At which pressure does the volume per atom of Y2TaN3O (Immm) reach 12.7 Å³, within 0.1 Å³? To answer this, calculations with CHGNet 0.3.0 in the chgnet package are run at several settings. The calculations, however, can only be carried out at 0, 5, 10 and 15 GPa, and at no other settings.

A first calculation at 0 GPa returns 13.6 Å³. The result up to this point is too high. It is known that pressure lowers the volume per atom, so the setting has to be shifted accordingly, and with 10 GPa the calculation gives 13.0 Å³.

A linear estimate from the last two runs places the target at roughly 15.0 GPa, so the next run is at the nearest available setting, 15 GPa. It gives 12.7 Å³. This meets the target of 12.7 Å³ within the tolerance, and so the search is finished.